We look for a crystal with a minimum direct gap of 1.78 eV, give or take 0.20 eV, among 9 crystals that contain bromine. The minimum direct gap is computed for one candidate after another, with HSE06@PBE in GPAW. For the structures, we relied on a prior relaxation with PBEsol.

The mean atomic mass of each candidate is known beforehand and is shown below.

| candidate | structure | mean atomic mass (u) |
|---|---|---|
| Bi3Se4Br | C2/m | 127.84 |
| Rb2IBrO6 | Cm | 47.37 |
| SrBrF | P4/nmm | 62.17 |
| Cs2PdBr4 | P4/mmm | 98.84 |
| CsInBrCl | P4mm | 90.77 |
| Ag2IBr | R3m | 105.64 |
| Na3BrCl2 | I4/mmm | 36.63 |
| KMgHBr2 | Pmmm | 44.84 |
| Cs2Ba2BrCl5 | Cmmm | 79.76 |

Past results for crystals that contain bromine point the way: a higher mean atomic mass has mostly come with a smaller minimum direct gap, and the choice follows from that.

To start, we calculate Cs2PdBr4 and get 2.87 eV.

The result is too high, so the next mean atomic mass should be higher. Ag2IBr has 105.64 u. It gives 2.11 eV.

The value lies above the target, and Bi3Se4Br, whose mean atomic mass of 127.84 u is higher, is tried next. The result is 1.53 eV.

The search stops here without a match. Going by the results so far and the rule that guided the search, the crystal we are after should have a mean atomic mass between 105.64 u and 127.84 u, but none of the candidates not yet tried falls in that range. The closest result came from Bi3Se4Br, at 1.53 eV. This took three runs in total.